**Finding the biaxial strain in the (001) plane at which PdPb2 (I4/mcm) reaches a set density**

At which biaxial strain in the (001) plane does the density of PdPb2 (I4/mcm) reach 12.70 g/cm³, within 0.01 g/cm³? I answer this with PBEsol calculations in GPAW. Only the following settings can be used for a run: -1, -0.5, 0, +0.5 and +1 %.

At 0 %, the first calculation yields 12.63 g/cm³.

At this point the result was too low. It is known that stretching a crystal usually lowers its density, so the next run used -0.5 % and gave 12.69 g/cm³.

That is within the tolerance, so the search stops here.